For TiNbSi4 (F222), the question is at which biaxial strain in the (010) plane the volume per atom reaches 14.260 Å³, within 0.040 Å³. Calculations with PET-OMat-S in UPET 0.3.1 answer it one run at a time. The calculations can only be carried out at a fixed set of settings, namely -3.6, -2.4, -1.2 and 0 %.

Starting at 0 %, the calculation returns 14.502 Å³. With the current result too high, physics offers a clear hint: stretching a crystal usually gives it more volume. Following that hint, the search moves to -2.4 %, which gives 13.996 Å³. A linear estimate from the last two runs puts the target near -1.1 %. The nearest setting we can use is -1.2 %, and it yields 14.242 Å³. This is close enough to the target of 14.260 Å³, so the search stops after three runs.